## Screening crystals that contain zirconium for a target elastic constant C12

Among 11 crystals that contain zirconium, one with an elastic constant C12 of 179 GPa, within 4 GPa, is sought. The elastic constant C12 is obtained with PET-OMat-S in UPET, one candidate per run. The mean nearest-neighbour distance of each candidate is known from earlier calculations and is listed below.

| candidate | structure | mean nearest-neighbour distance (Å) |
|---|---|---|
| Zr6SiSnB | P-6 | 2.713 |
| MgZr4AlC2 | P-6m2 | 2.517 |
| ZrTiMoN3 | P3m1 | 2.174 |
| Zr4NbCrN6 | P-3m1 | 2.230 |
| Cs2BaZrS4 | P-3m1 | 3.004 |
| ZrTiInC | P-6m2 | 2.433 |
| ZrHf3Nb2N6 | P3m1 | 2.241 |
| SrZrNi10 | P6/mmm | 2.473 |
| Zr2TiMoN4 | P3m1 | 2.234 |
| ZrTiNbN3 | P3m1 | 2.198 |
| Zr2AsN | P4/mmm | 2.545 |

The candidates are crystals that contain zirconium. For such crystals that contain zirconium, earlier results link a larger mean nearest-neighbour distance with a lower elastic constant C12 in most cases. The choice relies on this link.

1. Zr4NbCrN6 is calculated first and gives 150 GPa.
2. The value falls short of the target, so the search moves to a smaller mean nearest-neighbour distance. ZrTiMoN3, at 2.174 Å, gives 179 GPa.

With this result the target of 179 GPa is met, and the search stops after two runs.